**Locating the biaxial strain in the (0001) plane at which Ca4Cu2PbBi (R-3m) reaches a set volume per atom**

We search for the biaxial strain in the (0001) plane that brings the volume per atom of Ca4Cu2PbBi (R-3m) to 26.680 Å³, allowing 0.040 Å³, using PBE in GPAW. We can run the calculation at -2.25, -1.5, -0.75 and 0 %, but not at any other setting.

At 0 %, the first result is 26.773 Å³.

The current result is too high, and stretching a crystal usually gives it more volume. The search accordingly continues with -0.75 % and obtains 26.576 Å³. Neither -0.75 % nor 0 % meets the tolerance, although the target of 26.680 Å³ lies between their results and the two settings are neighbours. The closest result is 26.773 Å³, from 0 %. Drawing a straight line between both results gives about -0.35 % for the target.